At which biaxial strain in the (110) plane does the density of AlP (zinc blende) come to 2.249 g/cm³, within 0.005 g/cm³? This is determined with GFN1-xTB in tblite. Calculations are available only at -1.6, -0.8, 0, +0.8 and +1.6 %.

At -0.8 %, the first run yields 2.263 g/cm³.

The result is too high. It is known that stretching a crystal usually lowers its density, which points to 0 %. The run at 0 % gives 2.239 g/cm³. Neither -0.8 % nor 0 %, which are neighbours among the available settings, gives a result within tolerance, although the target 2.249 g/cm³ lies between their results. Of the two, 0 % is closer, with 2.239 g/cm³. A linear estimate places the target at about -0.33 %.